### Finding the biaxial strain in the (001) plane that gives WMoO6 (P4cc) a chosen band gap

Suppose we need the band gap of WMoO6 (P4cc) to be 1.33 eV, within 0.01 eV. We find the biaxial strain in the (001) plane that achieves this by calculating with r2SCAN in VASP at one setting after another. The calculations can only be run at the following settings: -2.25, -1.5, -0.75 and 0 %.

At 0 %, the starting point, the calculation yields 1.19 eV. With the starting setting at one extreme and its result too low, the remaining options all lay in one direction. Following that direction, -1.5 % was run next and gave 1.29 eV.

The last two runs define a straight line, and it meets the target at about -2.10 %. Since -2.25 % is the nearest setting we can use, we run there and find 1.33 eV. This meets the target within the tolerance, and the search stops here. All together, three runs were made.